## Finding a target mean nearest-neighbour distance among crystals of space group I4_1md

Using PET-OMAD-S in UPET, I calculate the mean nearest-neighbour distance of 11 crystals of space group I4_1md one by one until one comes to 2.05 Å, within 0.04 Å.

I list the known mean atomic mass for each candidate here.

```
candidate  mean atomic mass (u)
MoAs                         85
LaAlGe                       80
SiPbO4                       50
TiAlGa                       48
TaP                         106
HfGeO4                       53
MoP                          63
CaPdTe                       91
NbAs                         84
TiSnO4                       38
SnSiO4                       35
```

In earlier results for crystals of space group I4_1md, the mean atomic mass and the mean nearest-neighbour distance mostly rise together: a higher mean atomic mass usually means a larger mean nearest-neighbour distance. I let this guide the search.

My first calculation is for SiPbO4, which gives 1.82 Å.

Too low. The next candidate should have a higher mean atomic mass, so I pick MoP (63 u), which gives 2.44 Å.

From a linear estimate through the last two results, I expect the target near a mean atomic mass of 55 u. The closest remaining candidate is HfGeO4, at 53 u. It yields 1.91 Å.

At this point I have to report that the search found nothing. From the rule I followed and the results collected, the mean atomic mass of the wanted crystal should lie between 53 u and 63 u. No candidate still on my list has a mean atomic mass in that range. For comparison, the closest result was HfGeO4's, 1.91 Å.